The task is to find, among 9 films that contain tin, a crystal with an ionisation energy of 7.840 eV, to within 0.060 eV. Each candidate is calculated separately with r2SCAN in the unnamed plane-wave code. The crystal structures were relaxed beforehand with PBE, a different method from the one used for these values. For every candidate, the band gap is already known from earlier calculations. Here they are.

| candidate | crystal structure | film | band gap (eV) |
|---|---|---|---|
| SiSnC2(11-20) | P6_3mc | 8.4 Å | 0.54 |
| Sn4PbTe4Se(110) | I4mm | 9.6 Å | 0.65 |
| Ge2Sn2C(010) | Cm | 3.9 Å | 0.70 |
| CdSnTe3(11-20) | R3m | 8.9 Å | 0.96 |
| Cs2SnI6(111) | Fm-3m | 13.9 Å | 0.74 |
| SnO2(0001) | P3_221 | 10.6 Å | 2.22 |
| Ge2Sn(11-20) | P-3m1 | 6.4 Å, H-capped | 1.10 |
| Mg2Zn3SnSe3S3(10-10) | P31m | 18.1 Å | 1.65 |
| Ge3Sn(11-20) | R3m | 12.7 Å, H-capped | 0.47 |

Earlier results for films that contain tin show that those with a larger band gap mostly have a higher ionisation energy. We use this to guide the choice. We begin with Ge3Sn(11-20). Its ionisation energy comes out as 4.513 eV. That is too low, so next we pick a crystal with a larger band gap: SnO2(0001), at 2.22 eV. It gives 7.844 eV. That is close enough to 7.840 eV, and the search ends with this crystal.